We calculate the minimum direct gap of Mg2NCl (R-3m) with LDA in CP2K 2026.2 at several values of the shear strain between [11-20] and [1-100], and stop when it reaches 2.091 eV within 0.007 eV. We restrict the search to 0, +1.5, +3 and +4.5 %, since the setup allows runs at these settings only.

At +1.5 %, the first calculation yields 2.138 eV. Since the value is too high and one point gives no direction, we make a second run at 0 %. It yields 2.178 eV. A straight line through the last two runs reaches the target at about +3.3 %. The nearest available setting is +3 %, and it gives 2.091 eV. The result matches 2.091 eV within the tolerance, and the search stops after three runs.